## On finding a specified bulk modulus among crystals of the Cu3Au type

One of 9 crystals of the Cu3Au type is to be identified whose bulk modulus comes to 89.1 GPa, within 4.0 GPa. The candidates are calculated in turn with PBE in VASP.

Values of the mean nearest-neighbour distance are available for every candidate from prior calculations. They are given in the table.

```
candidate  mean nearest-neighbour distance (Å)
Co3Au                                     2.62
Co3Ag                                     2.61
Ni3Rh                                     2.56
CoPd3                                     2.73
AlIn3                                     3.29
ZnAg3                                     2.89
Co3Cu                                     2.51
AgPt3                                     2.83
Ni3Sb                                     2.64
```

The selection relies on a trend found earlier for crystals of the Cu3Au type: a larger mean nearest-neighbour distance mostly accompanies a lower bulk modulus.

Starting with Co3Au, one obtains 180.4 GPa. Being above the target, the result points to a crystal with a larger mean nearest-neighbour distance. For ZnAg3, with 2.89 Å, the calculation gives 90.3 GPa. The crystal sought has thereby been found, after two runs in total.